Which of 13 crystals of three elements has a refractive index of 2.064, within 0.030? The refractive index is calculated for one candidate at a time, with LDA in VASP 6.6.1. Each crystal structure was first relaxed with r2SCAN, then used in these calculations.

Earlier calculations give the band gap of each candidate. The table lists them.

```
candidate	structure	band gap (eV)
PbTiO3	P4mm	1.7
HfZnO3	R-3	3.9
ZnGeO3	R-3	2.5
B2PN	R3m	0.3
AlCuO2	R-3m	2.0
RbPF6	R-3	7.3
CdCN2	R-3m	2.2
TiSnO3	P4mm	0.9
Hf3SiO8	Immm	2.6
BaMgC4	Cmmm	1.7
BaPb3O4	I4mm	1.9
HfGeO4	I4_1/amd	4.2
AlIn3O6	R3	1.8
```

For crystals of three elements, earlier results help. When the band gap is larger, the refractive index is mostly lower. The choice follows this trend.

We start with Hf3SiO8. The result is 2.159. That is too high. So a crystal with a larger band gap comes next: HfZnO3, whose band gap is 3.9 eV. It gives 2.172. For HfZnO3, the value went the wrong way. So band gap alone does not decide the result. We continue. To bring the result down, we look for a crystal with a larger band gap. HfGeO4, at 4.2 eV, gives 2.072. It meets the tolerance. This crystal is the answer, found after three runs.